**Crystals that contain copper with a target mean nearest-neighbour distance: a computational search**

Among 12 crystals that contain copper, we seek one with a mean nearest-neighbour distance of 2.5989 Å within 0.0100 Å. The mean nearest-neighbour distance is calculated for one candidate at a time with HSE06 in the unnamed code.

The following table gives the known mean atomic mass for all candidates.

```
candidate     structure  mean atomic mass (u)
In2Cu2SnSb        P-4m2                 99.53
ZnCu2PbSe2S2       Fmm2                 77.72
ZnGa2CdCu2S6         P1                 53.06
AlCuPd2            Pmma                 75.84
InCuSe2           P-4m2                 84.08
ZnGaCuS3             Cm                 49.14
MgCu2SiSe2S2       Fmm2                 50.19
Y2ScCu3O6          C2/m                 42.45
Ni7Cu4PdSn4        Pmmm                 77.89
ZrCdCu2Te4         Aem2                105.14
NbAlCu2          P4/mmm                 61.75
Cu2Pt            I4/mmm                107.39
```

As earlier results for crystals that contain copper show, candidates whose mean atomic mass is higher usually have a mean nearest-neighbour distance that is larger as well. The search is steered by this trend.

We begin with ZnGaCuS3, for which the mean nearest-neighbour distance comes out as 2.2861 Å. The result being too low, the search proceeds to Ni7Cu4PdSn4, whose mean atomic mass of 77.89 u is higher. It returns 2.6065 Å. With this result, the desired crystal has been found after two runs in total.